**Search among crystals that contain silver for a set maximum zone-centre phonon frequency without LO shift**

Among 10 crystals that contain silver, we look for a maximum zone-centre phonon frequency without LO shift of 256 cm⁻¹ within 4 cm⁻¹, calculating one candidate after another with PET-OMat-S in UPET.

Below is the mean nearest-neighbour distance of each candidate, as obtained in earlier calculations.

```
candidate    structure  mean nearest-neighbour distance (Å)
Cu2Ag3PdSn2         Pm                                 2.81
CuAgPtSn         F-43m                                 2.79
Zr3Cd2Ag3         Pmm2                                 3.00
Al2Cu5Ag          R-3m                                 2.51
NiAg7             Cmmm                                 2.85
LaCoAgGe2        I-4m2                                 2.69
CrAgTe2          P-3m1                                 2.84
Ni4CuAgSn2          Pm                                 2.60
Cu2AgPt           R-3m                                 2.68
Al4Ni3Ag        P4/mmm                                 2.53
```

The choice is guided by earlier results for crystals that contain silver: where the mean nearest-neighbour distance is larger, the maximum zone-centre phonon frequency without LO shift is mostly lower.

Starting with Cu2Ag3PdSn2, we obtain 173 cm⁻¹.

To raise the value, the next candidate has a smaller mean nearest-neighbour distance. This is Ni4CuAgSn2 at 2.60 Å, giving 230 cm⁻¹.

The value is short of the target, so we pick Al4Ni3Ag, whose mean nearest-neighbour distance is smaller at 2.53 Å. The calculation gives 352 cm⁻¹.

Status: no match found. The rule guiding the search, together with the results so far, puts the required mean nearest-neighbour distance between 2.53 Å and 2.60 Å. None of the candidates not yet computed lies there. Closest result: Ni4CuAgSn2, with 230 cm⁻¹.